The isotropic strain that gives BaTiO3 (cubic perovskite) a chosen volume per atom

Calculations with PBE, run in the unnamed code, were used to find the isotropic strain that brings the volume per atom of BaTiO3 (cubic perovskite) to 11.6 Å³, allowing a deviation of 0.1 Å³. Calculations for this entry are available only at -3.81, -2.03, 0 and +1.47 %.

The opening run is made at 0 % and comes out at 13.0 Å³. Given that a stretched lattice has more volume per atom, a result that is too high calls for a move toward −2.03 %. The run there gives 12.2 Å³. A straight line through the last two runs reaches the target at about −3.6 %. The nearest available setting is −3.81 %, which gives 11.6 Å³. With this the result falls inside the tolerance, so no further runs are needed.